Selecting one of the films with (110) faces by its surface energy

A crystal with a surface energy of 2.57 J/m², within 0.08 J/m², is sought among 10 films with (110) faces. One candidate at a time is calculated with PET-MAD-S 1.6 in UPET.

Previous calculations give the mean nearest-neighbour distance of all candidates. They are shown in the following table.

```
candidate     crystal structure    film  mean nearest-neighbour distance (Å)
TaC(110)            zinc blende   5.1 Å                                2.034
AlN(110)            zinc blende   4.6 Å                                1.813
TiTaC2(110)              P4/mmm   6.6 Å                                2.150
YScInN3(110)               I4mm   4.7 Å                                2.225
CuAu(110)                P4/mmm   4.0 Å                                2.623
HfTi2N3(110)             I4/mmm   4.3 Å                                2.099
GaP(110)            zinc blende  11.7 Å                                2.337
CdTe(110)           zinc blende   9.2 Å                                2.788
K(110)                      bcc  11.2 Å                                4.609
BAs(110)            zinc blende  16.9 Å                                2.051
```

Earlier results are available for films with (110) faces. They show that the surface energy mostly falls as the mean nearest-neighbour distance rises, so a larger mean nearest-neighbour distance points to a lower surface energy. This guides the selection.

The search starts with CdTe(110), which gives 0.28 J/m². Since the value is too low, AlN(110) is taken next for its smaller mean nearest-neighbour distance of 1.813 Å. The result is 2.57 J/m². The crystal therefore meets the target. No further candidates were examined.